Calculations with PBEsol in VASP are used to find which of 11 films with (101) faces that contain platinum has a density of states near the Fermi level of 0.371 states/eV per atom to within 0.060 states/eV per atom, treating one candidate at a time. Values of the mean nearest-neighbour distance from earlier calculations are available for all candidates and are collected below.

```
candidate,crystal structure,film,mean nearest-neighbour distance (Å)
AuPd3Pt2(101),–,"14 Å, Au at the surface",2.735
CoPd3Pt2(101),–,"14 Å, Co at the surface",2.641
AlPt3(101),I4/mcm,4.5 Å,2.620
Fe3Ni5Pt2(101),–,"10 Å, Pt at the surface",2.463
Pt2Si(101),I4/mmm,13.1 Å,2.402
FePt(101),P4/mmm,6.5 Å,2.609
Al4CuPt(101),P4/mmm,6.7 Å,2.455
PdPt(101),–,"14 Å, Pt at the surface",2.732
AuPt(101),P4/mmm,3.7 Å,2.694
Pd3Pt2Ru(101),–,"14 Å, Ru at the surface",2.668
Ni3Pt2Mo5(101),–,"11 Å, Pt at the surface",2.530
```

Among films with (101) faces that contain platinum, earlier results indicate that a larger mean nearest-neighbour distance mostly goes with a higher density of states near the Fermi level. The search uses this as a guide.

The search starts with FePt(101), for which the calculation gives 0.926 states/eV per atom. This is above the target, so a crystal with a smaller mean nearest-neighbour distance is taken next. The choice is Al4CuPt(101), whose mean nearest-neighbour distance is 2.455 Å, and it gives 0.335 states/eV per atom. This satisfies the tolerance, so the crystal is the one sought. The search required two runs in total.